Using PBE in CP2K 2026.2, calculate the density of 9 crystals that contain tungsten one by one until one comes to 4.965 g/cm³ within 0.300 g/cm³.

Candidates with their known mean atomic mass:

```
candidate  structure  mean atomic mass (u)
Ca2WMoO8         I-4                    41
WSiAs         P4/nmm                    96
WSiGe2         P-4m2                    89
TiV2WGe8        C222                    76
TaWMoAs3        Amm2                   114
HfNbWN3         Imm2                    83
Hf3W2Si3    P6_3/mcm                   123
Re3W          P4/mmm                   186
Ti2WMoSi8       C222                    50
```

Past results for crystals that contain tungsten: where the mean atomic mass is higher, the density is mostly higher too. Choosing candidates on that basis. First candidate: Ti2WMoSi8, density 5.973 g/cm³. Too high, so next a crystal with a lower mean atomic mass: Ca2WMoO8 (mean atomic mass 41 u), which gives 4.986 g/cm³. This is the crystal sought (target 4.965 g/cm³). Search stopped after two runs.